Finding the pressure that gives PdMoTe4 (P-3m1) the wanted change in volume per atom

Goal: find the pressure at which PdMoTe4 (P-3m1) has a change in volume per atom of -2.5 %, give or take 0.1 %. Method: LDA in SIESTA 5.4.2. Calculations were possible at 0.5, 1, 1.5 and 2 GPa, and at no other settings.

At 2 GPa the result is -3.2 %. First run: an extreme setting, and the value is too low. There is nothing further out in that direction, so the search moves the other way. 1.5 GPa gives -2.5 %. This one is inside the tolerance, and the search ends with two runs.